For 9 crystals that contain nitrogen, the question is which one reaches an effective electron mass of 0.44 mₑ within 0.01 mₑ. One candidate after another is calculated with AM05, using SIESTA 5.4.2.

The following table lists the minimum direct gap of each candidate, known from earlier calculations.

\begin{tabular}{lrr}
\hline
candidate & structure & minimum direct gap (eV) \\
\hline
NaNF6 & Fm-3m & 1.6 \\
Al2GaBN4 & I-42m & 3.0 \\
GaBN2 & P3m1 & 3.4 \\
YScInN3 & P3m1 & 2.0 \\
ScInN2 & P3m1 & 1.6 \\
SiGe2Sn3N8 & Pm & 0.9 \\
Li2SiN2 & I4/mmm & 1.7 \\
Li2GeN2 & I4/mmm & 2.3 \\
InBN2 & R3m & 0.9 \\
\hline
\end{tabular}

Previous results show a trend within crystals that contain nitrogen: a larger minimum direct gap mostly goes with a larger effective electron mass. The search uses this to choose.

First in line is Li2SiN2. Its calculated effective electron mass is 0.36 mₑ. This is too low, so a crystal with a larger minimum direct gap comes next: YScInN3, whose minimum direct gap is 2.0 eV. It gives 0.45 mₑ. This crystal is therefore the one sought, and the search ends.